**Finding the biaxial strain in the (11-20) plane that gives Mg4Ta2O9 (P-3c1) a target volume per atom**

Calculations with PBEsol in VASP are used to find out at which biaxial strain in the (11-20) plane the volume per atom of Mg4Ta2O9 (P-3c1) equals 10.510 Å³, to within 0.030 Å³. Only the settings -2, -1, 0, +1 and +2 % can be computed.

A first run is made at +1 %. It gives 10.904 Å³. The current result is too high. Since stretching a crystal usually gives it more volume, the next setting is chosen on the side that corrects this, which is 0 %. It gives 10.767 Å³. A straight line through the last two runs reaches the target at about −1.9 %. The nearest available setting is −2 %, which gives 10.494 Å³. With this result inside the tolerance, the workflow stops, having used three runs in total.